**A target Debye temperature among crystals of three elements**

Task: among 12 crystals of three elements, find one whose Debye temperature is 659.78 K, within 20.00 K. Candidates are computed one after another. We use AM05 in VASP. From earlier calculations we have the following mean nearest-neighbour distances.

```
candidate              mean nearest-neighbour distance (Å)
HfPN3 (Amm2)                                          1.73
Hg2SeS (P-4m2)                                        2.59
SrMgS2 (P4/mmm)                                       2.84
Cd2SeS (P-4m2)                                        2.57
NaHO (Cmcm)                                           1.42
Be4SO3 (P-43m)                                        1.75
ThPdSn (half-Heusler)                                 2.91
ThPtSn (half-Heusler)                                 2.91
HfNbC2 (P4/mmm)                                       2.25
NaHO (P2_1/m)                                         1.42
B4Sb3As (P-43m)                                       2.17
KAg2Sb (Heusler)                                      3.10
```

Earlier results for crystals of three elements show a pattern. Those with a larger mean nearest-neighbour distance mostly have a lower Debye temperature. This guides the choice.

1. The search begins with ThPdSn. It gives 240.82 K.
2. The result lies below the target. So we move to a smaller mean nearest-neighbour distance. Be4SO3, with 1.75 Å, gives 1020.09 K.
3. A straight line through the last two results puts the target at a mean nearest-neighbour distance of about 2.29 Å. Among those left, HfNbC2 comes nearest, at 2.25 Å. It gives 655.29 K.

This crystal fits. The search is complete after three runs.